At which share of Se replaced by S would the lattice parameter c of ZnSe (wurtzite) come to 6.24 Å, within 0.02 Å? This was determined by LDA calculations in CP2K 2026.2. Runs were possible only at the following settings: 0, 25, 50, 75 and 100 %.

Starting at 25 %, the calculated value was 6.40 Å.

The value was above the target. Since one run gave no direction, a second run followed at 0 %, giving 6.49 Å.

The last two runs, joined by a straight line, pointed to about 69 %. At 75 %, the closest available setting, the result was 6.24 Å.

The result lay close enough to the target of 6.24 Å, so the search stopped here.